Share of In replaced by Al and the lattice parameter c of In2AsP (Pm)

The aim of this series of runs is to find the share of In replaced by Al at which the lattice parameter c of In2AsP (Pm) reaches 10.3972 Å, within 0.0400 Å. Each run is a PET-OMAD-S calculation in UPET 0.3.1. Calculations in this data set can be run only at 0, 16.7, 50, 83.3 and 100 %, and no intermediate settings are available.

A first calculation at 83.3 % returns 9.7724 Å.

The value is below the target. Since one run alone does not tell in which direction to go, a second one follows at 100 %, giving 9.6521 Å.

The result moved in the wrong direction, so the next calculation is placed on the opposite side, at 50 %. It gives 10.0095 Å.

The previous step was in the right direction but too small. A run further on, at 16.7 %, returns 10.2466 Å.

The last step went in the right direction but not far enough, so the next run is made further on, at 0 %, and gives 10.3714 Å.

With this the search was complete, since the result is within the tolerance.